We are looking among 14 films that contain phosphorus for one with an electron affinity of 4.45 eV, give or take 0.04 eV. Each candidate is calculated separately with SCAN in VASP 6.6.1. Before these calculations, the structures had been relaxed with r2SCAN. The table shows the band gap of every candidate, taken from earlier calculations.

```
candidate        crystal structure    film  band gap (eV)
Ag3PSe4(100)                Pmn2_1  15.7 Å            1.2
B3AsP2(11-20)                 P3m1   9.8 Å            0.7
AlIn2AsP2(010)                  Cm   8.2 Å            1.7
B6P(0001)                     R-3m   7.9 Å            1.5
B3P2N(100)                    Imm2   9.0 Å            1.4
In2AsP(11-20)                  R3m   4.2 Å            1.9
In3SbAsP(010)                   Cm   8.7 Å            1.1
Al5AsP4(100)                  Imm2   7.8 Å            1.7
AlGa2As2P(010)                  Cm   4.0 Å            2.1
AlP(110)               zinc blende   9.7 Å            1.4
AlIn2As2P(010)                Imm2   6.2 Å            0.8
Al5As3P2(100)                I-4m2   7.9 Å            1.5
Al6SbAs3P2(010)                 Cm   6.1 Å            1.1
MgGeP2(110)                  I-42d   8.2 Å            1.2
```

Earlier results for films that contain phosphorus show that those with a larger band gap mostly have a smaller electron affinity. We use this to choose the next candidate.

1. Starting with B6P(0001), we get 4.20 eV.
2. The result falls short, so we pick Ag3PSe4(100), whose band gap is smaller at 1.2 eV. We get 4.33 eV.
3. A straight line through the last two results puts the target at a band gap of about 0.9 eV. The nearest remaining candidate is AlIn2As2P(010), at 0.8 eV, and it gives 4.44 eV.

That is close enough to 4.45 eV. This crystal is the answer, and the search took three runs.